# A crystal with a target mean nearest-neighbour distance among crystals of space group R3m

I searched 14 crystals of space group R3m for a mean nearest-neighbour distance of 1.97 Å, with a tolerance of 0.03 Å, calculating one candidate at a time with PET-OMAD-S in UPET 0.3.1. For each candidate I already had the mean atomic mass, shown in this table.

<table>
<tr><th>candidate</th><th>mean atomic mass (u)</th></tr>
<tr><td>Al4InSb5</td><td>83.2</td></tr>
<tr><td>ZnHgAsBr</td><td>105.2</td></tr>
<tr><td>ZnGeAsP</td><td>61.0</td></tr>
<tr><td>Ga7SbAs6</td><td>75.7</td></tr>
<tr><td>Al2In3Sb3As2</td><td>91.4</td></tr>
<tr><td>Ga3In2N5</td><td>50.9</td></tr>
<tr><td>AlTlAsP</td><td>84.3</td></tr>
<tr><td>Be3HgSe2S2</td><td>56.2</td></tr>
<tr><td>Al4Ga3As2P5</td><td>44.4</td></tr>
<tr><td>Hg4SnTe4Se</td><td>151.0</td></tr>
<tr><td>Al4Sb2AsP</td><td>57.2</td></tr>
<tr><td>B5As2P3</td><td>29.7</td></tr>
<tr><td>Ga5In2As7</td><td>78.8</td></tr>
<tr><td>Hf3CN</td><td>112.3</td></tr>
</table>

Among crystals of space group R3m, a higher mean atomic mass has mostly gone with a larger mean nearest-neighbour distance in earlier results. I relied on that when picking candidates. The first run, on AlTlAsP, gives 2.49 Å. Since the value is too high, the next choice is B5As2P3, whose mean atomic mass is lower at 29.7 u. The result is 1.97 Å. That matches 1.97 Å, so this is the crystal I was after, found in two runs.